Calculations with r2SCAN in the unnamed plane-wave code serve to determine the pressure at which Ti (P6/mmm) reaches a mean nearest-neighbour distance of 2.648 Å, within 0.004 Å. The accessible settings are limited to 0, 4, 8 and 12 GPa, and no intermediate values can be run.

At 12 GPa, the first run gives 2.623 Å.

So far the result is too low, and pressure usually brings the atoms closer together. This points to 8 GPa as the next setting, which yields 2.646 Å. The search is complete, since this value is within the tolerance.